**Finding the share of Zn replaced by Be that gives Mg3Zn3Cd2S8 (Cmm2) a chosen formation energy**

The goal is the share of Zn replaced by Be at which Mg3Zn3Cd2S8 (Cmm2) has a formation energy of −1.196 eV/atom, to within 0.001 eV/atom. Each run uses r2SCAN in GPAW. The available settings are 0, 33.3, 66.7 and 100 %. No others can be computed.

Start at 100 %. This gives −1.222 eV/atom. The value from the first run is too low. That run used an extreme setting, so every remaining setting lies on one side. We try 33.3 % next and get −1.210 eV/atom. The value is still short of the target, though moving the right way. The next run, at 0 %, gives −1.196 eV/atom. That is within the tolerance, so no further run is needed. Total: three runs.